Search over strain along [100] under uniaxial stress for a target mean nearest-neighbour distance in CaCu2O3 (Pmmn)

At which strain along [100] under uniaxial stress does the mean nearest-neighbour distance of CaCu2O3 (Pmmn) come to 1.913 Å, within 0.001 Å? Calculations with HISS in the unnamed code give the answer. Keep in mind that runs exist for -3, -1.5, 0, +1.5 and +3 % only.

The first run, at 0 %, gives 1.918 Å.

That is too high, and one run alone does not show which way to go, so a second run is made at −3 %. It gives 1.931 Å.

A straight line through the two latest points meets the target at roughly +1.2 %, so the next run is at the nearest available setting, +1.5 %. It yields 1.915 Å.

Right direction, not far enough. The next run is at +3 %, which gives 1.913 Å.

Since this is within the tolerance, the search is complete.